### How the pressure can be chosen to give ScAl3N4 (Pm-3m) a required volume per atom

This section shows how the pressure needed for a volume per atom of 8.921 Å³ in ScAl3N4 (Pm-3m) can be found by calculation. We accept a deviation of 0.020 Å³ and use PBE in the unnamed code. Only the settings 0, 4, 8 and 12 GPa are available for the calculations.

We begin at 0 GPa and obtain 9.367 Å³.

The value so far is too high. We know that pressure lowers the volume per atom, so the next setting to try is 4 GPa. It gives 9.209 Å³.

Assuming a straight line through the two most recent points, we expect the target at about 11.3 GPa. The run at 12 GPa, the nearest available setting, gives 8.931 Å³.

This is within the tolerance of the target, so the search ends here after three runs.